# The volume per atom of crystals of four elements and the search for a target value

Among 14 crystals of four elements, a crystal with a volume per atom of 11.0 Å³ is sought, with a tolerance of 0.7 Å³. Each candidate is calculated in turn, using MACE-MPA-0 in MACE. For all candidates, the mean atomic mass is known in advance. It is listed in the following table.

```
candidate,mean atomic mass (u)
HfSi2GeO8 (P2_1),36.27
HfNbGe2O8 (P-4m2),45.39
NiCuAgSn (P2_1/m),87.20
SrMgSO (R3m),40.00
Ge2SnTe2Se (Imm2),99.69
Ta3CoPd2Ge3 (Amm2),114.72
Sr2HfTiO6 (P4/mbm),49.76
ScGaCu2O4 (P2/m),38.22
LaTi2AlO6 (Pmn2_1),35.76
V4InAuSe8 (F-43m),81.95
Nb3SnPb2O9 (P-3m1),63.72
Sr3HfTi2O9 (P-3m1),45.41
CsLuCdS3 (Cmcm),86.08
SrMgNb2O6 (P4/mmm),39.37
```

Among crystals of four elements, a higher mean atomic mass mostly goes with a larger volume per atom, as earlier results show. The search uses this to choose the next candidate.

The search starts with V4InAuSe8, which gives 22.6 Å³. The result is above the target. The next candidate, LaTi2AlO6, has a lower mean atomic mass of 35.76 u and gives 11.2 Å³. The result meets the target of 11.0 Å³ within the tolerance. This crystal is the one sought, and the search ends after two runs.